The strain along [100] under uniaxial stress required for a prescribed density in TaNbCN (Pm)

For TaNbCN (Pm), I determine with PBEsol calculations in Quantum ESPRESSO 7.5 the strain along [100] under uniaxial stress at which the density comes to 9.333 g/cm³ within 0.008 g/cm³. For this question I was limited to -3, -1.5, 0, +1.5 and +3 %.

My first run, at -3 %, gives 9.451 g/cm³. At this point my result was too high. It is known that stretching a crystal usually lowers its density, so the next setting I chose was -1.5 %, and it yielded 9.408 g/cm³.

The last two runs, joined by a straight line, put the target at roughly +1.1 %. At +1.5 %, the nearest available setting, I find 9.328 g/cm³. This is close enough to 9.333 g/cm³ to meet the tolerance, and I stopped there.